Calculations with r2SCAN in VASP, one candidate at a time, should find which of 11 films with (010) faces has a surface energy of 0.708 J/m² within 0.080 J/m².

The table below lists the mean nearest-neighbour distance of every candidate, taken from earlier calculations.

| candidate | crystal structure | film | mean nearest-neighbour distance (Å) |
|---|---|---|---|
| ZrHfO4(010) | Pmmn | 3.6 Å | 1.98 |
| BaCl2(010) | Pnma | 4.7 Å | 3.04 |
| BaSnS2(010) | P2_1/c | 12.1 Å | 2.69 |
| Al2In3As3P2(010) | Cm | 4.1 Å | 2.40 |
| Ga3InAs2P2(010) | Cm | 8.0 Å | 2.39 |
| Ni2SiGe(010) | Pmc2_1 | 5.6 Å | 2.26 |
| BaCSNCl(010) | P2_1/m | 4.6 Å | 1.95 |
| Ge2TeSe(010) | Cm | 8.1 Å | 2.59 |
| Al3Ga2P5(010) | Cm | 3.9 Å | 2.28 |
| ZrHf3N4(010) | C2/m | 4.8 Å | 2.18 |
| GaAlSb2(010) | Pmc2_1 | 22.5 Å | 2.65 |

Earlier results for films with (010) faces show that those with a larger mean nearest-neighbour distance mostly have a lower surface energy, and this guides the choice of the next candidate. We begin with GaAlSb2(010) and obtain 0.566 J/m². This is too low, so the next candidate has a smaller mean nearest-neighbour distance: Ge2TeSe(010), with 2.59 Å. It gives 0.278 J/m². With Ge2TeSe(010), the result departs from the target despite the rule of thumb, so the mean nearest-neighbour distance alone does not settle it. Since the value is too low, we choose Al2In3As3P2(010), with a smaller mean nearest-neighbour distance of 2.40 Å. The calculation gives 0.592 J/m². A linear estimate gives a mean nearest-neighbour distance of about 2.33 Å. Al3Ga2P5(010) comes nearest among the remaining candidates, with 2.28 Å, and its result is 0.786 J/m². This value meets the target of 0.708 J/m², so the search has found its crystal.